We look for a crystal among 11 crystals of three elements whose volume per atom is 12.004 Å³, within 0.900 Å³. The volume per atom is calculated with CHGNet 0.3.0+D3(BJ), using the chgnet package, for one candidate after the other. Before the search begins, the mean atomic mass is known for every candidate. The table lists these values.

| candidate | structure | mean atomic mass (u) |
|---|---|---|
| H4NF | P6_3mc | 6 |
| AlB5N6 | P-6m2 | 14 |
| BiTeBr | Pnma | 139 |
| La4PtO8 | Cmmm | 68 |
| Zn2SeS | P-4m2 | 60 |
| GeSeS | P3m1 | 61 |
| NaBH4 | F-43m | 6 |
| MgZn5O6 | P3m1 | 37 |
| Bi2S2O | P4/nmm | 100 |
| GaCuS2 | I-42d | 49 |
| BiSbTe3 | P2_1/m | 143 |

Among crystals of three elements, earlier results suggest that the volume per atom is mostly larger when the mean atomic mass is higher. The search makes use of this trend.

The first candidate is La4PtO8, with a volume per atom of 14.220 Å³. Since the result is above the target, we look for a lower mean atomic mass. Zn2SeS, at 60 u, gives 20.974 Å³. The result for Zn2SeS went the wrong way, despite the rule of thumb. The mean atomic mass alone does not settle the question, so we keep searching. Since the result is above the target, we look for a lower mean atomic mass. H4NF, at 6 u, gives 9.995 Å³. Drawing a straight line through the previous two points, the target should be near a mean atomic mass of 16 u. The nearest remaining candidate is AlB5N6, at 14 u, which gives 9.879 Å³. For AlB5N6, the value moved away from the target, contrary to the rule of thumb. This shows that the mean atomic mass does not decide everything, and we continue. Since the result is below the target, we look for a higher mean atomic mass. MgZn5O6, at 37 u, gives 12.079 Å³. The search ends here, as this crystal matches what we were looking for.